Which of 11 crystals of space group C2/m has a minimum direct gap of 4.0 eV, within 0.1 eV? The minimum direct gap is calculated with HSE06@PBE in GPAW 26.7.0, one candidate at a time. The crystal structures had been relaxed with PBEsol before these calculations.

The mean atomic mass of each candidate is already known and is listed below.

\begin{tabular}{lr}
\hline
candidate & mean atomic mass (u) \\
\hline
GeSnO4 & 43 \\
YAlInN3 & 45 \\
Ca3Nb4Pb3S16 & 63 \\
Li5SbO5 & 21 \\
GaInS3 & 56 \\
Li5NbO5 & 19 \\
Lu2Pb2O7 & 80 \\
LaTa3O9 & 64 \\
AgBiO2 & 87 \\
BaC2 & 54 \\
KHgSe & 106 \\
\hline
\end{tabular}

Guide for the search: in earlier results for crystals of space group C2/m, a higher mean atomic mass mostly came with a smaller minimum direct gap.

First comes BaC2, whose minimum direct gap is 3.7 eV. This is too low, so the next candidate has a lower mean atomic mass: YAlInN3, at 45 u. It gives 2.9 eV. For YAlInN3, the result lies further from the target than before. This shows that the mean atomic mass does not determine everything. Since the result is too low, I moved to a crystal with a lower mean atomic mass, namely Li5SbO5 (21 u), which gives 5.1 eV. The linear estimate from the last two results places the target near a mean atomic mass of 33 u. The closest candidate left is GeSnO4 (43 u), which yields 4.0 eV. That meets the tolerance. The search ends here after four runs.